## Searching crystals that contain hafnium for a wanted longitudinal speed of sound

We have 12 crystals that contain hafnium. We want one whose longitudinal speed of sound is 5.66 km/s, give or take 0.10 km/s. The longitudinal speed of sound comes from PET-MAD-S 1.6 calculations in UPET, one crystal after another.

The table lists the volume per atom for each candidate. These values come from earlier calculations.

```json
[
  {"candidate": "Zr5HfN8", "structure": "R-3m", "volume per atom (Å³)": 13.459},
  {"candidate": "Zr2Hf2CN3", "structure": "R-3m", "volume per atom (Å³)": 12.125},
  {"candidate": "Hf3TiAl2C2", "structure": "P3m1", "volume per atom (Å³)": 15.759},
  {"candidate": "HfBeAg2S4", "structure": "I-42m", "volume per atom (Å³)": 21.168},
  {"candidate": "HfMo3N4", "structure": "P-6m2", "volume per atom (Å³)": 10.339},
  {"candidate": "HfPdSn", "structure": "half-Heusler", "volume per atom (Å³)": 21.009},
  {"candidate": "ZrHf4TiN4", "structure": "Pm", "volume per atom (Å³)": 13.598},
  {"candidate": "ZrHfNb2N4", "structure": "P-6m2", "volume per atom (Å³)": 11.187},
  {"candidate": "HfWO4", "structure": "P2_1", "volume per atom (Å³)": 10.863},
  {"candidate": "HfWN", "structure": "Cm", "volume per atom (Å³)": 13.417},
  {"candidate": "HfTiN2", "structure": "R3m", "volume per atom (Å³)": 13.311},
  {"candidate": "Hf2MoCN2", "structure": "P3m1", "volume per atom (Å³)": 11.404}
]
```

Earlier results for crystals that contain hafnium give a useful rule. A larger volume per atom mostly comes with a lower longitudinal speed of sound. So the volume per atom guides the choice.

1. We calculate Zr5HfN8 first. It gives 7.30 km/s.
2. This is too high. So the next crystal should have a larger volume per atom. We take HfPdSn, with volume per atom 21.009 Å³. It gives 4.39 km/s.
3. Too low. We move to a smaller volume per atom and pick Hf3TiAl2C2, whose volume per atom is 15.759 Å³. This gives 5.70 km/s.

The result is within the tolerance of the target. We have found the crystal.